**Finding the share of Sb replaced by P that gives BSb (zinc blende) a chosen mean nearest-neighbour distance**

The goal here is to find the share of Sb replaced by P at which BSb (zinc blende) has a mean nearest-neighbour distance of 2.05 Å, within 0.01 Å. We answer this with PBE, using VASP. The set of allowed settings is limited to 0, 25, 50, 75 and 100 %.

The first run, at 100 %, gives 1.97 Å. The first run was made at an extreme setting, and the result was below the target. This leaves settings on one side only. We therefore try 75 % next and obtain 2.03 Å.

The value moved toward the target, though not far enough. So we continue to 50 %, which gives 2.08 Å. No available setting meets the tolerance. The neighbouring settings 50 % and 75 % give results on either side of 2.05 Å, and of these 75 % comes closest with 2.03 Å. Interpolating linearly between them, the target would be reached at about 65 %.